Of 13 films with (11-20) faces, one was sought with an electron affinity of 3.705 eV, within 0.080 eV. The electron affinity was calculated candidate by candidate, using HSE06@PBE in GPAW 26.7.0. Before these runs, the structures had been relaxed using PBEsol.

Values of band gap from earlier calculations, one per candidate:

```
candidate,crystal structure,film,band gap (eV)
ZnCdTe2(11-20),R3m,4.4 Å,2.906
AlBPN(11-20),R3m,4.7 Å,1.394
Ca2SbCl(11-20),P3m1,6.9 Å,1.649
LiAlS2(11-20),P3m1,9.4 Å,3.381
CdS(11-20),wurtzite,12.4 Å,2.580
MgCdSeS(11-20),P3m1,16.7 Å,2.968
KNaF2(11-20),R-3m,5.2 Å,6.519
MgZnSe2(11-20),P3m1,6.1 Å,3.464
Tl3AsSe3(11-20),R3m,9.8 Å,1.600
GaAlAs2(11-20),P3m1,8.0 Å,2.057
AlIn3P4(11-20),P3m1,8.1 Å,2.445
MgZnHgTe3(11-20),P3m1,4.5 Å,2.791
KTlBr2(11-20),P-3m1,9.0 Å,4.056
```

Earlier results for films with (11-20) faces showed that those with a larger band gap mostly had a smaller electron affinity. This guided the choice of candidates.

A first calculation on AlIn3P4(11-20) gave an electron affinity of 3.448 eV. Since the value was too low, the next candidate needed a smaller band gap. GaAlAs2(11-20), at 2.057 eV, was run and gave 3.659 eV. The value fell within the tolerance, so the search ended with this crystal.